The task is to find the strain along [0001] under uniaxial stress that brings the density of WMo2N3 (P-3m1) to 11.41 g/cm³. A deviation of up to 0.01 g/cm³ is accepted. We use r2SCAN in VASP. The calculations can be done at -1, 0, +1 and +2 % only.

First, a run at 0 %. It gives 11.51 g/cm³.

The value so far is too high. It is known that stretching a crystal usually lowers its density. The next run therefore used +1 % and gave 11.46 g/cm³.

By a linear estimate from the last two runs, the target lies near +2.0 %. The closest setting is +2 %. Its result is 11.41 g/cm³.

This is close enough to the target of 11.41 g/cm³. The search stops here.